Among 10 crystals of space group R-3m, the aim is to find one with a band gap of 0.93 eV, within 0.05 eV, calculating one candidate at a time with LDA in Elk 10.4.9. Prior to the calculations reported here, each structure was relaxed with PBEsol.

Each candidate's mean atomic mass is known in advance, as the following table shows.

```
candidate	mean atomic mass (u)
Ca2PI	59.5
Ca2PBr	47.8
YIn4N5	61.8
SiSn	73.4
LiSbS2	48.2
TaW3	183.1
Ca2PCl	36.6
CdSnSe2	97.3
InAgS2	71.7
CaGa2	59.8
```

The choice of the next candidate draws on earlier results for crystals of space group R-3m: there, a higher mean atomic mass mostly accompanies a smaller band gap.

For Ca2PI, the first candidate, the band gap comes out as 1.45 eV.

Too high a result points to a higher mean atomic mass, and CdSnSe2, at 97.3 u, is calculated next, yielding 0.00 eV.

From a straight line through the last two points, a mean atomic mass of about 73.1 u should meet the target. The nearest candidate left is SiSn, at 73.4 u, giving 0.00 eV.

Next comes CaGa2, chosen for its lower mean atomic mass of 59.8 u because the last result was too low, and it yields 0.00 eV.

Taken together, the four runs narrow the expected mean atomic mass of the wanted crystal to the range between 59.5 u and 59.8 u, with 0.93 eV as the aim. None of the candidates not yet tried lies in that range, so the search stops here. The closest value obtained was 1.45 eV, for Ca2PI.